Among 8 indium-doped crystals, one with a change in volume per atom of 1.525 %, within 0.100 %, was sought. Each candidate was calculated in turn with PBE in the unnamed code. The distance to the site's neighbours of each candidate was known from earlier calculations and is listed below.

| candidate | crystal structure | defect | mean distance to neighbours (Å) |
|---|---|---|---|
| VAl3 | I4/mmm | In-doped, cell of 36 atoms | 2.819 |
| Sn3Te2S | P-3m1 | In-doped, cell of 24 atoms | 3.196 |
| CoNiRuGe6 | P3m1 | In-doped, cell of 36 atoms | 2.870 |
| Pb6Te2SeS3 | P2/m | In-doped, cell of 24 atoms | 3.107 |
| Mg4ZnO5 | R-3m | In-doped, cell of 40 atoms | 2.251 |
| ReMoTe2S2 | Imm2 | In-doped, cell of 24 atoms | 2.677 |
| CdSnPb4Te6 | P-3m1 | In-doped, cell of 36 atoms | 3.200 |
| Ti3Pd5 | P4/mmm | In-doped, cell of 32 atoms | 2.827 |

For indium-doped crystals, earlier results indicated that the change in volume per atom is mostly smaller where the distance to the site's neighbours is larger. This was used to pick candidates.

The search began with In-doped Pb6Te2SeS3, whose change in volume per atom came out as -0.610 %. Being too low, this pointed to a crystal with a smaller distance to the site's neighbours. The choice was In-doped Ti3Pd5, with 2.827 Å, and it gave 1.200 %. From the last two results, a straight line pointed to a distance to the site's neighbours of about 2.777 Å. The remaining crystal closest to this was In-doped VAl3, with 2.819 Å. Its result was 1.479 %. With this, the crystal matching 1.525 % had been found, after three runs.